## Finding a crystal with a set maximum zone-centre phonon frequency without LO shift among crystals of space group P6_3/mmc

Among 13 crystals of space group P6_3/mmc, the aim was a maximum zone-centre phonon frequency without LO shift of 621.3 cm⁻¹ to within 20.0 cm⁻¹. Each candidate was calculated in turn with PET-OMat-S in UPET.

Values of bulk modulus for all candidates were already available from earlier calculations:

| candidate | bulk modulus (GPa) |
|---|---|
| Zn3Pt2 | 105.85 |
| Al3Rh | 130.58 |
| ScTaC2 | 218.55 |
| TaAl2C2 | 158.57 |
| Zr2HfC | 112.14 |
| V3AlC2 | 186.54 |
| LaGaAu | 66.06 |
| ScMoC2 | 219.90 |
| Cr2AlN | 117.44 |
| MgSc2N | 73.97 |
| MgCuP | 88.17 |
| La2Sn | 46.04 |
| Ac3Si | 38.26 |

Among crystals of space group P6_3/mmc, earlier results had shown that the maximum zone-centre phonon frequency without LO shift was mostly higher where the bulk modulus was higher. We used this to pick candidates.

The search began with MgSc2N, at 463.8 cm⁻¹.

This was too low, so the next candidate had a higher bulk modulus: Zr2HfC, at 112.14 GPa. It gave 521.5 cm⁻¹.

Following a straight line through the last two points to a bulk modulus of about 178.16 GPa, we chose V3AlC2 (186.54 GPa). The result was 719.8 cm⁻¹.

A linear estimate from the last two results gave a bulk modulus of about 149.58 GPa. The closest remaining candidate was TaAl2C2 (158.57 GPa), which gave 624.3 cm⁻¹.

This was the crystal the search had been looking for, found after four runs.